This section determines the strain along [010] under uniaxial stress that brings the density of BaZrHfPbO6 (Pmmm) to 8.107 g/cm³, to within 0.007 g/cm³, using r2SCAN as implemented in the unnamed code. Calculations are available only at the settings -2, -1, 0, +1 and +2 %.

The search begins at 0 %, where the result is 8.141 g/cm³. It is established that stretching a crystal usually lowers its density. Since the value so far is too high, the search moved to +2 %, where the calculation gave 8.066 g/cm³. A straight line through the last two runs reaches the target at about +0.9 %. The nearest available setting is +1 %, which gives 8.103 g/cm³. Since this value is within the tolerance of the target value, no further runs are needed.